This search looks among 8 crystals that contain iodine for one whose band gap equals 1.3 eV, within 0.1 eV. Candidates are calculated one after the other with PBE+D3(BJ) in VASP. For each candidate, the volume per atom is already known from previous calculations and is listed below.

```
candidate                  volume per atom (Å³)
BiSbI6 (R3)                                41.3
HfIN (R-3m)                                20.2
CsPbI3 (cubic perovskite)                  50.0
AgI (wurtzite)                             34.3
IrAsI (P3m1)                               22.2
La2C2IBr (Cm)                              26.3
Zn2AsI (R3m)                               26.9
In2IN (R3m)                                25.8
```

In earlier results for crystals that contain iodine, the band gap mostly rises with the volume per atom, so that a larger volume per atom goes with a larger band gap. The candidates are chosen accordingly.

The first crystal to be calculated is HfIN, and the result is 0.9 eV. Since the value is too low, a candidate with a larger volume per atom is chosen next. This is In2IN, whose volume per atom is 25.8 Å³, and its result is 0.0 eV. The value for In2IN went in the wrong direction, despite what the volume per atom suggested. The volume per atom alone does not fix the result, so the search carries on. To bring the value up, the next candidate should have a larger volume per atom. The choice is BiSbI6, at 41.3 Å³, which gives 2.1 eV. By a straight line through the two latest results, the target lies near a volume per atom of 35.4 Å³. So next is AgI, at 34.3 Å³: 1.4 eV. That meets the target of 1.3 eV within the tolerance, and the search stops after four runs.